For AlAgSeS (R3m), we search for the biaxial strain in the (0001) plane that gives a strain normal to the plane of 1.55 %, within 0.30 %. Each run uses r2SCAN+D3(BJ) in the unnamed code. The workflow accepts only -3, -1.5, +1.5 and +3 % as settings, so the answer has to come from this list.

Our first run uses +1.5 % and returns -1.58 %. The current value is too low. Physics tells us that a crystal that is stretched in a plane usually gets thinner across it. On that basis we pick -3 % next and get 3.08 %.

A straight line through the last two points meets the target at roughly -1.5 %. At -1.5 %, the nearest setting, we get 1.59 %. This lies within the tolerance, so the search stops here after three runs.